# Maximum zone-centre phonon frequency without LO shift of InAlN2 (P3m1) as a function of biaxial strain in the (11-20) plane

For InAlN2 (P3m1), the biaxial strain in the (11-20) plane is sought at which the maximum zone-centre phonon frequency without LO shift equals 722.0 cm⁻¹ within 3.0 cm⁻¹. All runs use PBEsol in VASP 6.6.1. The data cover the settings -2, -1, 0, +1 and +2 % and no others.

At 0 %, the starting point, the result is 706.7 cm⁻¹. This is too low. A single run does not show which way to go, so a second run is made at +1 %. It gives 690.8 cm⁻¹. The last two runs, joined by a straight line, point to roughly -1.0 %. -1 % is the closest setting available and yields 721.0 cm⁻¹. The search is complete after three runs, since the result lies within the tolerance.